For Ta2VN3 (P-6), we search for the strain along [1-100] under uniaxial stress that gives a density of 11.873 g/cm³ within 0.006 g/cm³. The calculations use PET-OMAD-S in UPET. The available settings are -0.8, 0, +0.8 and +1.6 %, and no others.

Our first run uses 0 % and returns 11.956 g/cm³. The value so far is too high. Since stretching a crystal usually lowers its density, the next run moves to +0.8 %, which gives 11.910 g/cm³. A straight line through the last two runs reaches the target at about +1.44 %. The nearest available setting is +1.6 %, and it gives 11.869 g/cm³. This is close enough to the target of 11.873 g/cm³, which ends the search after three runs.

The runs described so far appear in the following table in the order of their completion.

```
strain (%)  density (g/cm³)
0                    11.956
0.8                  11.910
1.6                  11.869
```